# Identifying films with (100) faces with a target minimum direct gap

From a pool of 8 films with (100) faces, one candidate at a time is calculated with LDA in VASP, with the goal of finding a minimum direct gap of 1.17 eV to within 0.05 eV.

The mean nearest-neighbour distance of each candidate, known from earlier calculations, is listed below.

\begin{tabular}{lrrr}
\hline
candidate & crystal structure & film & mean nearest-neighbour distance (Å) \\
\hline
Ag2HgSiTe4(100) & I-42m & 9.3 Å & 2.580 \\
SnO2(100) & I4\_1/amd & 6.0 Å & 1.997 \\
GaIn2P3(100) & Imm2 & 6.0 Å & 2.393 \\
GaIn2As3(100) & I-4m2 & 8.3 Å & 2.516 \\
TaNbO5(100) & Pmn2\_1 & 9.5 Å & 1.886 \\
Sc3Ga2N5(100) & C2/m & 7.0 Å & 2.016 \\
In3AsP2(100) & Imm2 & 4.2 Å & 2.486 \\
Sr2TiSnO6(100) & I4/m & 11.1 Å & 2.032 \\
\hline
\end{tabular}

For films with (100) faces, earlier data suggest that the minimum direct gap is mostly smaller where the mean nearest-neighbour distance is larger, which is used to direct the search.

The initial calculation, for Sr2TiSnO6(100), returns a minimum direct gap of 2.71 eV. Since the result lies above the target, the next candidate should have a larger mean nearest-neighbour distance. The choice is Ag2HgSiTe4(100) (2.580 Å), giving 0.60 eV. From a linear estimate through the last two points, the target should lie at a mean nearest-neighbour distance of approximately 2.432 Å. We therefore calculate GaIn2P3(100) (2.393 Å), the nearest remaining candidate, obtaining 0.88 eV. The search concludes without identifying a suitable crystal. The data gathered so far, together with the search criterion, place the required mean nearest-neighbour distance in the range 2.032 Å to 2.393 Å, yet no candidate still awaiting calculation lies in this range. The nearest value, 0.88 eV, belongs to GaIn2P3(100).